# Screening crystals that contain iridium for a target density of states near the Fermi level

Target: a density of states near the Fermi level of 1.898 states/eV per atom, within 0.040 states/eV per atom, among 12 crystals that contain iridium. Each candidate is calculated in turn with vdW-DF-C09 in SIESTA 5.4.2. Before these calculations, all structures were relaxed using PBEsol.

Listed below is the mean atomic mass of each candidate, known in advance.

\begin{tabular}{lrr}
\hline
candidate & structure & mean atomic mass (u) \\
\hline
NiAgIr6 & P-6m2 & 165 \\
ScIr2 & cubic Laves & 143 \\
Ga3Co2Ir & P4/mmm & 87 \\
Al2CoIr & P4/mmm & 76 \\
IrMo3 & Pm-3n & 120 \\
BaSrIrO4 & I4mm & 69 \\
Ni2Cu2Ir & I4/mmm & 87 \\
Ti2CuIr & P4/mmm & 88 \\
Co3Ni2Ir & P-3m1 & 81 \\
Ti2PtIrSi4 & Pm & 74 \\
V3Ir & Pm-3n & 86 \\
PtIrMo6 & Pm-3 & 120 \\
\hline
\end{tabular}

Guided by earlier results for crystals that contain iridium, where a higher mean atomic mass mostly came with a higher density of states near the Fermi level, the search picks candidates accordingly.

The first candidate is Ti2PtIrSi4, and its density of states near the Fermi level comes out as 0.443 states/eV per atom.

That is too low, so a crystal with a higher mean atomic mass is next: NiAgIr6, with a mean atomic mass of 165 u. It gives 1.915 states/eV per atom.

The crystal meets the requirement, so no further candidates are checked. Total: two runs.